The question addressed here is what biaxial strain in the (001) plane gives Nb2O5 (Pmmn) a minimum direct gap of 2.52 eV, to within 0.02 eV. Each step is a calculation with PBE, carried out in SIESTA 5.4.2. The available settings are limited to -1.2, 0, +1.2 and +2.4 %.

Run 1 is at -1.2 % and gives 2.96 eV. The first run used a setting at one end of the available range, and its value was too high. Only settings on one side therefore remain, and the next is +1.2 %, which gives 2.66 eV. On a straight-line estimate the target falls at about +2.3 %, so the next run is at the nearest setting, +2.4 %. It gives 2.52 eV. This is within the tolerance of the target, so the search ends here.